Search over strain along [010] under uniaxial stress for a chosen uniaxial stress in HfPbO3 (Pbam)

At which strain along [010] under uniaxial stress does the uniaxial stress of HfPbO3 (Pbam) come to 2.009 GPa, within 0.200 GPa? Calculations with PBE in VASP 6.6.1 are used to answer this. Calculations are available only at the following settings: -1, -0.5, +0.5 and +1 %.

The first run, at +0.5 %, gives 1.035 GPa. Because more stretching needs more tensile stress, a value that is too low points the search towards +1 %, where the result is 2.054 GPa. The result agrees with the target of 2.009 GPa within the tolerance, so the search stops here.